The aim was to find which of 12 crystals that contain oxygen had a band gap of 3.48 eV, within 0.20 eV. The band gap was calculated with HSE12s in VASP for one candidate at a time. The calculations used structures that had previously been relaxed with r2SCAN. The candidates are listed below together with their mean atomic mass, which was known in advance.

| candidate | structure | mean atomic mass (u) |
|---|---|---|
| Hf2N2O | I4/mmm | 80 |
| Fe2O3 | R-3c | 32 |
| LiO | P6_3/mmc | 11 |
| CaSnO3 | R-3 | 41 |
| PbO2 | Pbcn | 80 |
| Ti2N2O | I4/mmm | 28 |
| BaSnO3 | R-3 | 61 |
| LiBO2 | I-42d | 12 |
| TaFePb2O6 | Pmm2 | 75 |
| La2ScAlO6 | R-3 | 45 |
| Al2AgAuO4 | P-6m2 | 53 |
| SrSnO3 | cubic perovskite | 51 |

The choice of candidates was guided by earlier results for crystals that contain oxygen, in which the band gap was mostly smaller where the mean atomic mass was higher. Starting with PbO2, the calculation gave 0.35 eV. To raise the result, a candidate with a lower mean atomic mass was selected, namely SrSnO3 (51 u). It gave 3.50 eV. This crystal matched the target of 3.48 eV, and the search ended after two runs.